## Screening crystals of space group Pm for a target minimum direct gap

Using GLLB-SC in GPAW 26.7.0, I calculate the minimum direct gap of 10 crystals of space group Pm one at a time until one reaches 0.77 eV within 0.10 eV. I took the structures from an earlier relaxation with PBE.

For every candidate, the mean atomic mass is known in advance and given below.

| candidate | mean atomic mass (u) |
|---|---|
| AlGa2InP4 | 50.6 |
| HfSi2N4 | 41.5 |
| Ge2TeS | 76.2 |
| TaNbV2O10 | 38.3 |
| Si2Ge3PbN8 | 42.4 |
| ScGa2BP4 | 39.9 |
| ScGa2BAs4 | 61.9 |
| Mg4Te2SeS | 57.9 |
| ScGa2BN4 | 31.4 |
| AlIn3N4 | 53.4 |

The choice follows what earlier results show for crystals of space group Pm, namely that the minimum direct gap tends to fall as the mean atomic mass rises.

The search begins with Mg4Te2SeS. Its minimum direct gap is 3.43 eV. The result is above the target. Next is Ge2TeS, with a higher mean atomic mass of 76.2 u, which gives 0.71 eV. That matches the target of 0.77 eV within the tolerance, and I stop after two runs.